Using the unnamed code with PBEsol, a series of runs for LiCuBrCl (P3m1) was made to locate the thickness of a film with (11-20) faces that gives an electron affinity of 2.63 eV to within 0.02 eV. Only the settings 3.9, 5.8, 7.8 and 9.7 Å were accessible in the calculations.

The search begins at 9.7 Å, where the result is 3.09 eV.
Here the opening run sat at a limit of the range and came out too high. The search therefore turns to the remaining side, where 7.8 Å gives 2.92 eV.
The last step went in the right direction but not far enough, so the next run is at 3.9 Å, which gives 2.63 eV.
With this value inside the tolerance, the search is complete.